The density of Zr2Hf2WC5 (R-3m) as the biaxial strain in the (0001) plane is varied

Our question concerns Zr2Hf2WC5 (R-3m): what biaxial strain in the (0001) plane brings its density to 10.75 g/cm³, give or take 0.01 g/cm³? To find out, we run PBEsol calculations in VASP 6.6.1. Only -1, -0.5, 0, +0.5 and +1 % are available as settings for the runs, and any answer must be chosen from among them.

At 0 %, where we start, the calculation gives 10.89 g/cm³.

Our current result is too high, and we know that stretching a crystal usually lowers its density. This tells us which side of the range to search, and the next run, with +0.5 %, gives 10.82 g/cm³.

If we draw a straight line through the two most recent results, it meets the target near +1.00 %. We therefore run at +1 %, the closest setting we can use, and get 10.75 g/cm³.

This result is within the tolerance, which completes the search.